The question is which pressure gives CuAg2Sn (P3m1) a lattice parameter a of 3.011 Å, allowing a deviation of 0.006 Å. I answer it with MACE, at the MACE-MPA-0 level. Only the settings 0, 2, 4, 6 and 8 GPa are open to calculation.

The run at 0 GPa comes first and gives 3.125 Å. Because pressure usually shortens the lattice parameters, a value that is too high tells me which side to search. I choose 4 GPa and obtain 3.061 Å.

From the last two runs, a straight line points to about 7.1 GPa. At 8 GPa, the nearest available setting, the result is 3.013 Å. This is within the tolerance, so I stop here.